Calculations with PET-OMAD-S in UPET are used to find out which pressure brings the density of TiNbIr2O8 (Cmmm) to 8.59 g/cm³, to within 0.02 g/cm³. Calculations can only be carried out at the following settings: 0, 4, 8 and 12 GPa.

The search starts at 0 GPa, where the result is 8.34 g/cm³. Because pressure raises the density, and the value at this point is too low, it makes sense to move to 4 GPa. This run gave 8.47 g/cm³. From the last two runs, a straight line would reach the target near 7.7 GPa. Since the nearest available setting is 8 GPa, the next run uses it and gives 8.59 g/cm³. This meets the target of 8.59 g/cm³ within the tolerance, and the search ends.